Which of 9 crystals that contain silicon has a density of 4.163 g/cm³, within 0.100 g/cm³? To find out, we run PBE calculations in GPAW 26.7.0, one candidate per run.

The table gives the mean atomic mass for all the candidates, known beforehand.

| candidate | structure | mean atomic mass (u) |
|---|---|---|
| VSi2B | R3m | 29.5 |
| Si3Sn | P2_1/m | 50.7 |
| Pt2SiGe | P4/mmm | 122.7 |
| ZrFe6Si6 | P6/mmm | 45.8 |
| Si3SnC4 | P-43m | 31.4 |
| Nb2SiN | P4/mmm | 57.0 |
| Zr2CrSi6 | C222 | 44.8 |
| Si2Ge3C3 | R3m | 38.8 |
| NiMoSi | half-Heusler | 60.9 |

Going by earlier results for crystals that contain silicon, those whose mean atomic mass is higher mostly have a density that is higher. That steers the next pick. The first candidate is Pt2SiGe, and it gives 12.817 g/cm³. The value is too high. A crystal with a lower mean atomic mass is taken next, Si2Ge3C3 (38.8 u), and gives 4.564 g/cm³. If the change between the last two results were linear, the target would sit at a mean atomic mass of about 34.7 u. Among those left, Si3SnC4 is closest at 31.4 u. It gives 4.409 g/cm³. That is too high, so a crystal with a lower mean atomic mass comes next: VSi2B, with a mean atomic mass of 29.5 u. It gives 3.899 g/cm³. So this is where the search ends up after four runs. From the results so far and the rule we used to steer it, the crystal we want should have a mean atomic mass between 29.5 u and 31.4 u, with 4.163 g/cm³ as the goal. None of the candidates we haven't tried yet falls inside that range. The closest result was for Si3SnC4, at 4.409 g/cm³.